Which of 14 crystals of space group P4/mmm has a mean nearest-neighbour distance of 2.426 Å, within 0.030 Å? The mean nearest-neighbour distance is calculated for one candidate at a time, with PET-OMat-S in UPET. The candidates are listed below together with their known mean atomic mass.

| candidate | mean atomic mass (u) |
|---|---|
| TiRh2W | 109.4 |
| Sr2ScVO6 | 36.7 |
| Mg4As2S | 39.9 |
| RuSi2 | 52.4 |
| LuCd2Pt | 148.7 |
| DyIn5Rh | 119.9 |
| Fe7CoN2 | 47.8 |
| PtGeTeSe | 118.6 |
| TiVPb2O6 | 60.9 |
| EuBi2BrO4 | 89.2 |
| Ti2NiMo | 62.6 |
| LaGa5Co | 78.1 |
| Al2AsP | 40.0 |
| NaTaSO2 | 53.6 |

Earlier results for crystals of space group P4/mmm show that those with a higher mean atomic mass mostly have a larger mean nearest-neighbour distance. This was used to guide the choice of candidates. The search begins with LuCd2Pt, which gives 2.914 Å. With the result too high, EuBi2BrO4 is taken next, as its mean atomic mass of 89.2 u is lower. It gives 2.445 Å. The target 2.426 Å is thereby met, so this crystal was taken as the one looked for.